**Searching crystals that contain tin for a wanted formation energy**

The aim is to find, among 10 crystals that contain tin, a crystal whose formation energy is −1.50 eV/atom within 0.10 eV/atom. We calculate one candidate after another, using MACE-MPA-0 in MACE 0.3.16. From earlier calculations, the mean nearest-neighbour distance of each candidate is already known, and the table below lists these values.

```
candidate   structure  mean nearest-neighbour distance (Å)
Sr2TiSnO6        P4/m                                2.122
La2MgSnO6      P4/mmm                                2.141
Cu2ZnSnS4       I-42m                                2.341
ZnSnAsP           R3m                                2.491
NiCu4AgSn2       Amm2                                2.679
HfCd2SnO6        I4/m                                2.128
Sn5Se2S3         Imm2                                2.705
MgSnO3            R3m                                2.009
SnPb4Se5         R-3m                                3.084
NiSn             Pnma                                2.567
```

To choose the next candidate, we rely on a trend seen in earlier results for crystals that contain tin: a larger mean nearest-neighbour distance mostly comes with a higher formation energy.

For the first candidate, NiCu4AgSn2, the calculation gives 0.02 eV/atom. To bring the result down, we choose La2MgSnO6, whose mean nearest-neighbour distance is smaller at 2.141 Å. The calculation gives −2.81 eV/atom. A straight line through the last two results puts the target at a mean nearest-neighbour distance of about 2.390 Å. Of the candidates left, Cu2ZnSnS4 comes nearest (2.341 Å), and it gives −0.46 eV/atom. The results so far and the rule that guided the search indicate that the crystal we are after should have a mean nearest-neighbour distance between 2.141 Å and 2.341 Å. None of the untried candidates falls in that range, so the search ends here without a match. The closest result was that of Cu2ZnSnS4, at −0.46 eV/atom.